Among 13 crystals that contain indium I want to find one with a band gap of 1.15 eV, within 0.05 eV. The band gap is computed with PBEsol in ABINIT for one candidate after another.

From earlier calculations I already know the formation energy of each candidate:

```
candidate           formation energy (eV/atom)
Al3Ga2InP6 (Cm)                          -0.44
In3As2P (I-4m2)                          -0.19
In5AsP4 (Imm2)                           -0.20
Al2InBP4 (Pmm2)                          -0.30
Ti2In (I4/mmm)                           -0.17
Al3GaIn2As3P3 (Cm)                       -0.36
AlInO3 (R32)                             -2.28
La3InO (Pm-3m)                           -1.49
ScGaIn4N6 (P3)                           -0.39
InCuTe2 (P-4m2)                          -0.21
AlIn2As2P (I-4m2)                        -0.27
YSc2In2N5 (Immm)                         -1.11
Na2ScInO4 (P-3m1)                        -2.04
```

Earlier results tell me that, for crystals that contain indium, the band gap mostly goes down when the formation energy goes up. This guides which candidate I try next. For InCuTe2, the first candidate, I find 0.00 eV. Since the value lies below the target, I choose a crystal with a lower formation energy. This is YSc2In2N5 (-1.11 eV/atom), which gives 1.17 eV. That is within the tolerance, so this is the crystal I was looking for.